### Finding the strain along [001] under uniaxial stress that gives Ge2Sn2Te3Se (Cm) a chosen band gap

The task is to find the strain along [001] under uniaxial stress that brings the band gap of Ge2Sn2Te3Se (Cm) to 0.213 eV, within 0.005 eV. Each run is a PBE calculation in VASP. Runs are available only at -1.5, -0.75, 0, +0.75 and +1.5 %.

We begin at 0 %. The result is 0.254 eV. Too high so far. We cannot yet tell which way to move. The second run, at +1.5 %, yields 0.202 eV. Between 0 % and +1.5 % the value crosses the target. So we choose +0.75 % next, which gives 0.228 eV. The target of 0.213 eV is bracketed by +0.75 % and +1.5 %. There is no setting between these two. Neither result is within the tolerance. We report +1.5 % as closest, with 0.202 eV. A straight line between the two results hits the target at roughly +1.18 %.